## A target basal-plane Drude plasma energy among crystals that contain tungsten

The aim of this search is to find which of 11 crystals that contain tungsten has a basal-plane Drude plasma energy of 3.04 eV, within 0.20 eV. The basal-plane Drude plasma energy is calculated with PBE in GPAW for one candidate at a time. The Fermi velocity of each candidate, known from earlier calculations, is listed in the table below.

```
candidate	mean Fermi velocity (×10⁵ m/s)
TiWC (P3m1)	2.19
TaWN (P3m1)	6.01
TiWC (R3m)	2.58
ZrWGe (P3m1)	3.58
WMo (P4/mmm)	5.93
WMo2 (I4/mmm)	6.91
ZrWSi2 (P-6m2)	3.95
Re2W (I4/mmm)	6.39
TaWC (P3m1)	6.57
TaWGe (P3m1)	4.50
TiAl2W (I4/mmm)	4.28
```

Earlier results for crystals that contain tungsten indicate that a higher Fermi velocity mostly goes together with a higher basal-plane Drude plasma energy. The choice of candidates was based on this. Starting with WMo, the calculated basal-plane Drude plasma energy is 8.29 eV. Since the result lies above the target, the next candidate should have a lower Fermi velocity. This is TiWC (P3m1), with 2.19 ×10⁵ m/s, and its calculation gives 1.54 eV. The last two results define a straight line that reaches the target at a Fermi velocity of about 3.02 ×10⁵ m/s. Of the candidates not yet calculated, TiWC (R3m) (2.58 ×10⁵ m/s) is closest, and its result is 2.93 eV. This crystal therefore meets the target of 3.04 eV, and no further candidates need to be examined.